Dependence of the change in volume per atom of Al2O3 (R-3c) on pressure

For Al2O3 (R-3c), we seek the pressure at which the change in volume per atom comes to −0.545 % within 0.090 %, using PBEsol calculations in VASP 6.6.1. Calculations are available only at 1.5, 3, 4.5 and 6 GPa, so the answer must be chosen from these settings.

At 6 GPa, the starting point, the result is −2.310 %. The opening run, at the outermost setting, returned a value that is too low. The remaining candidates all lie on one side of it, so 3 GPa follows, with a result of −1.194 %. A straight line through the last two runs reaches the target near 1.3 GPa. The nearest available setting, 1.5 GPa, gives −0.605 %. The target of −0.545 % is thereby reached within the tolerance, after three runs in total.